## Picking a crystal by its density from crystals of three elements

Which of 14 crystals of three elements has a density of 4.6 g/cm³, within 0.3 g/cm³? The density is calculated with MACE-MPA-0 in MACE, one candidate at a time.

Already available for every candidate is its mean atomic mass:

```
candidate  structure  mean atomic mass (u)
ZnCd2N2       I4/mmm                    64
TaSiC2          Pmm2                    58
Co3RuSi4          R3                    49
Ru2AsP        Pmc2_1                    77
Sc2SiGe         Amm2                    48
ZrHfN2          P3m1                    74
MnFe4Co2        Fmm2                    57
TiNb2Mo5          Cm                    89
NiRhRu2         P3m1                    91
TaWGe4          Cmmm                   109
GaAlN2           R3m                    31
Mg2NiTe3      P6_322                    82
Fe6Ge2B        P-62m                    55
MgCdO2         P-4m2                    42
```

Guide for the choice: in earlier results for crystals of three elements, the density was mostly higher where the mean atomic mass was higher.

The first candidate is ZrHfN2, with a density of 10.3 g/cm³. Above the target. Next is GaAlN2, whose mean atomic mass is lower at 31 u, with a result of 4.6 g/cm³. That is the crystal sought. Search complete after two runs.